What pressure gives SnPb3S4 (Cmmm) a mean nearest-neighbour distance of 2.9013 Å, within 0.0060 Å? CHGNet 0.3.0 calculations in the chgnet package provide the answer. The choice is limited to 0, 2, 4 and 6 GPa, since runs are possible only there.

A first run at 0 GPa yields 2.9766 Å. So far the result is too high, and pressure usually brings the atoms closer together. The search therefore continues with 4 GPa, giving 2.8977 Å. This meets the target of 2.9013 Å within the tolerance after two runs.